## Pressure needed for a given volume per atom in NaLiMg2F6 (Amm2)

At which pressure does the volume per atom of NaLiMg2F6 (Amm2) reach 10.181 Å³, within 0.060 Å³? Calculations with PET-OMat-S+D3(BJ) in UPET answer this. The runs are limited to 0, 2.5, 5 and 10 GPa.

A run at 0 GPa comes first. It gives 10.570 Å³. The current value is too high. The next setting follows from physics, because pressure lowers the volume per atom. We choose 5 GPa. It yields 9.890 Å³. The last two runs, joined by a straight line, hit the target near 2.9 GPa. The closest available setting is 2.5 GPa, which gives 10.192 Å³. This is close enough to the target of 10.181 Å³. The search is complete.